The question taken up next concerns NiSi (Pmmn): which strain along [100] under uniaxial stress gives it a Fermi velocity of 5.852 ×10⁵ m/s, to within 0.009 ×10⁵ m/s? It is settled by calculations with TPSS in VASP 6.6.1. Calculations are available at -2.25, -1.5, -0.75 and 0 % and at no other settings.

At 0 %, the starting point, the result is 5.949 ×10⁵ m/s. The first run was placed at one end of the range of settings, and its result came out too high. Only settings on one side are left to try, so the search moves to -0.75 %, which gives 5.917 ×10⁵ m/s. Drawing a straight line through the two latest points, one expects the target at roughly -2.27 %. At -2.25 %, the nearest setting available, the calculation gives 5.770 ×10⁵ m/s. The linear estimate from the last two runs is about -1.41 %, and the nearest available setting, -1.5 %, yields 5.854 ×10⁵ m/s. Since this falls within the tolerance, the search is complete.